In this example we search 8 crystals that contain selenium for one with a band gap of 1.0 eV, within 0.1 eV. Each candidate's band gap is calculated in turn with HSE06 in VASP. Note for beginners: the structures were not relaxed with the same method. That step was done beforehand with PBEsol. The table below lists the mean atomic mass of each candidate, which is already known.

| candidate | structure | mean atomic mass (u) |
|---|---|---|
| K5AgSe3 | P-62m | 60 |
| Na8Se3S | Pm-3m | 38 |
| KNa7Se4 | P-43m | 43 |
| Tl3SbSe3 | R3m | 139 |
| LiGaSe2 | P-4m2 | 59 |
| YInSeS | R3m | 79 |
| Hg2SeS | Cm | 128 |
| ZnCdSe2 | Cm | 84 |

Earlier results for crystals that contain selenium show that those with a higher mean atomic mass mostly have a smaller band gap. We use this to guide our choice.

We begin with KNa7Se4, which gives a band gap of 3.0 eV.

We are above the target, so we go to Hg2SeS, whose mean atomic mass is higher at 128 u. This gives 0.2 eV.

We are below the target, so we go to ZnCdSe2, whose mean atomic mass is lower at 84 u. This gives 2.0 eV.

Here the search finishes, and it has not turned up the crystal we wanted. Based on our results and on the rule used to choose candidates, a mean atomic mass between 84 u and 128 u would be expected, but none of the candidates still untried has one. Of everything we computed, Hg2SeS's value of 0.2 eV was the closest.